Target: electron affinity = 3.667 eV ± 0.100 eV. Candidates: 12 films with (11-20) faces. Method: HSE06@PBE in GPAW 26.7.0, one candidate per run. All calculations use structures previously relaxed with PBEsol.

For each candidate, the band gap is available from earlier calculations. The values are these:

| candidate | crystal structure | film | band gap (eV) |
|---|---|---|---|
| ZnGaPS(11-20) | R3m | 7.6 Å | 2.9 |
| LiGaO2(11-20) | R-3m | 8.7 Å | 4.3 |
| GaAlAs2(11-20) | R3m | 10.1 Å | 1.4 |
| Al3SbAs2(11-20) | P3m1 | 8.3 Å | 1.5 |
| GaAlP2(11-20) | P3m1 | 5.8 Å | 1.8 |
| SrCaF4(11-20) | R-3m | 7.9 Å | 7.6 |
| Si(11-20) | P6_3/mmc | 3.8 Å, H-capped | 3.8 |
| MgZnO2(11-20) | R-3m | 4.5 Å | 1.9 |
| Tl3AsSe3(11-20) | R3m | 9.8 Å | 1.6 |
| AlBN2(11-20) | R3m | 5.7 Å | 3.9 |
| AlGa2As2P(11-20) | P3m1 | 7.9 Å | 1.7 |
| SnC(11-20) | wurtzite | 3.5 Å, H-capped | 4.6 |

The choice is guided by earlier results for films with (11-20) faces, in which a larger band gap was mostly accompanied by a smaller electron affinity. The first run, on ZnGaPS(11-20), yields 3.435 eV. Since the value lies below the target, MgZnO2(11-20) is chosen for its smaller band gap of 1.9 eV. It yields 3.726 eV. The tolerance is met, and this crystal is the one looked for. The search took two runs.